We seek the share of Bi replaced by Sb that brings the band gap of BiBrO (P4/nmm) to 1.681 eV. The tolerance is 0.009 eV. Calculations use PBE+D3(BJ) in Quantum ESPRESSO 7.5. Calculations are available only at 0, 25, 50, 75 and 100 %.

A first run at 100 % yields 1.535 eV. The search began at an end of the available settings. That result falls short of the target. The next candidate is 75 %, on the only side left. It yields 1.585 eV. A linear estimate from the last two runs gives about 27 %. We run at 25 %, the closest setting, and obtain 1.675 eV. This value is close enough to 1.681 eV. The search is complete after three runs.